I looked for one of 12 crystals of space group Pm-3m with an entropy at 298 K of 22.65 J/(K·mol of atoms) within 1.00 J/(K·mol of atoms), calculating the candidates one by one with PBEsol in Quantum ESPRESSO. The table below gives the mean nearest-neighbour distance for each candidate, taken from earlier calculations.

```
candidate	mean nearest-neighbour distance (Å)
Na4ICl3	2.9361
Zr3HfN4	2.2689
Sr4TeS3	3.0789
Ca4Te3Se	3.0996
Sc3InC	2.4371
RbK3F4	2.6917
Sc3InB	2.5090
SnPb3Te4	3.1979
KNa3Br4	3.0608
La4AsP3	3.0063
Pb4SeS3	2.9780
Sr3CaSe4	3.0615
```

Among crystals of space group Pm-3m, a larger mean nearest-neighbour distance usually goes with a higher entropy at 298 K, at least in earlier results. That steered which candidates I picked.

First up was Ca4Te3Se, at 39.82 J/(K·mol of atoms). That is too high, so the next candidate had a smaller mean nearest-neighbour distance: Sc3InC, at 2.4371 Å. It gave 26.22 J/(K·mol of atoms). Since the result is above the target, I picked Zr3HfN4, whose mean nearest-neighbour distance is smaller, at 2.2689 Å. It came out at 19.66 J/(K·mol of atoms). No luck, I'm sorry to say. The search is done, and whilst the results and the guiding rule suggest a mean nearest-neighbour distance somewhere from 2.2689 Å to 2.4371 Å, there isn't an untried candidate within those bounds. Of everything tested, Zr3HfN4 came nearest, at 19.66 J/(K·mol of atoms).